For Ti3WO8 (P2/m), the pressure is sought at which the density equals 6.126 g/cm³ to within 0.009 g/cm³. The calculations use PET-MAD-S 1.6 in UPET 0.3.1. Runs can be carried out at the following settings only: 0, 2.5, 5 and 7.5 GPa.

A first run is made at 0 GPa. It gives 5.933 g/cm³.
It is known that pressure raises the density. With the current value too low, this points to 2.5 GPa as the next setting, which gives 5.999 g/cm³.
Drawing a straight line through the last two results places the target at about 7.3 GPa. The run is made at 7.5 GPa, the nearest setting, and gives 6.122 g/cm³.
The result lies within the tolerance of the target value, so the search is complete after three runs.